Among 14 crystals that contain magnesium, a crystal is sought whose band gap lies within 0.200 eV of 6.697 eV. The band gap is obtained candidate by candidate from PBEsol calculations in VASP. The candidates and their formation energies, as known from earlier calculations, are summarised below.

| candidate | formation energy (eV/atom) |
|---|---|
| BaLi2MgP2O8 (P-3) | -2.727 |
| CsKMg2F6 (Fm-3m) | -3.262 |
| MgHg3S2O2 (P3m1) | -0.577 |
| MgSc2GeO6 (P4/mmm) | -2.339 |
| MgCdGePbO6 (R3) | -1.585 |
| MgGa2O4 (R3m) | -2.233 |
| MgZn2S3 (C222) | -1.002 |
| Mg2ZnCuO4 (P4/mmm) | -1.904 |
| Mg2N2O7 (C2/m) | -0.976 |
| Mg5Co9As7 (P-6) | -0.365 |
| Mg5Cd6HgTe6S6 (P31m) | -0.646 |
| Mg2Mn3O8 (C2/m) | -2.135 |
| MgTi2 (P6_3/mmc) | 0.297 |
| Mg3SeS2 (Cmcm) | -1.385 |

Within crystals that contain magnesium, earlier results suggest that the band gap is mostly smaller where the formation energy is higher. The candidates are chosen with this in mind.

The first candidate is BaLi2MgP2O8, whose band gap comes out as 5.849 eV.

Since the value falls short of the target, the next candidate was chosen with a lower formation energy. This is CsKMg2F6, at -3.262 eV/atom, and the result was 6.697 eV.

The result matches the target of 6.697 eV, so this is the crystal that was looked for.